Question: at which strain along [110] under uniaxial stress does the volume per atom of MnNi6Pt (P4/mmm) reach 11.91 Å³, within 0.01 Å³? We answer this with MACE-MPA-0 calculations in MACE. Runs can be done at -1, 0, +1 and +2 % and nowhere else. Any answer has to come from one of these settings.

Run 1 is at 0 % and gives 11.82 Å³. The search stands at a value that is too low. It is known that stretching a crystal usually gives it more volume. Following that, the next setting is +2 %. It gives 11.91 Å³. This value is close enough to the target of 11.91 Å³. The search took two runs.